We want to know at which biaxial strain in the (001) plane the maximum atomic spin moment of MnPTe3 (C2/m) comes to 2.696 μB, give or take 0.010 μB. The calculations were done with vdW-DF in SIESTA 5.4.2. The relaxation of the structures was done separately, with rev-vdW-DF2, before these calculations. Keep in mind that we can run it at -3, -2, -1 and 0 %, and at no other setting.

At 0 %, the first calculation gave 2.823 μB.
Next comes -2 %, with a result of 2.721 μB. The reason for this choice is that the first run, at an end of the available settings, gave a value that was too high, which leaves only one side open.
That is an improvement, but not yet enough, so the next setting was -3 %, further in the same direction. It gave 2.673 μB.
The two neighbouring settings -3 % and -2 % give results on either side of 2.696 μB, and neither is within the tolerance. The better of them is -3 %, with 2.673 μB. A straight line between the two results meets the target at about -2.5 %, which falls between the available settings.